At which biaxial strain in the (001) plane does the density of BN (zinc blende) reach 3.546 g/cm³, within 0.004 g/cm³? Calculations with PBEsol in GPAW answer this. Calculations can be done at -0.5, 0, +0.5 and +1 % and at no other setting.

At 0 %, the first run gives 3.520 g/cm³. It is known that stretching a crystal usually lowers its density. With the current value too low, the search continues at −0.5 %, which yields 3.547 g/cm³. This agrees with 3.546 g/cm³ to within the tolerance, and the search is complete.